Finding the volume per atom that gives HfC (zinc blende) the wanted pressure

The question here is at which volume per atom the pressure of HfC (zinc blende) reaches 9.9 GPa, within 1.0 GPa. I answer it with calculations using PBE in VASP 6.6.1. Runs are possible only at the following settings: 15.161, 15.401, 16.035, 16.043, 16.061 and 17.166 Å³.

First run: at 16.035 Å³, the value is -0.3 GPa. So far the result is too low. It is known that a smaller volume means a higher pressure. That points to 15.161 Å³ as the next setting, and it gives 9.5 GPa. This meets the target of 9.9 GPa within the tolerance, which ends the search.